Suppose we want the mean nearest-neighbour distance of Hf2Ti5N7 (Immm) to be 2.0768 Å, give or take 0.0020 Å. What biaxial strain in the (001) plane is needed? Calculations with PET-OMAD-S, using UPET 0.3.1, will tell us. Each calculation has to use one of the settings listed here: -3.6, -2.4, -1.2 and 0 %.

At 0 %, the first run comes out at 2.1195 Å.

With the value currently too high, we can use the fact that stretching a crystal usually moves its atoms apart. This points us to -2.4 %, which gives 2.0949 Å.

Using a linear estimate based on the last two runs, the target should lie at about -4.2 %. We try -3.6 %, the nearest available setting, which gives 2.0770 Å.

The result is close enough to the target value of 2.0768 Å, so no further runs are needed.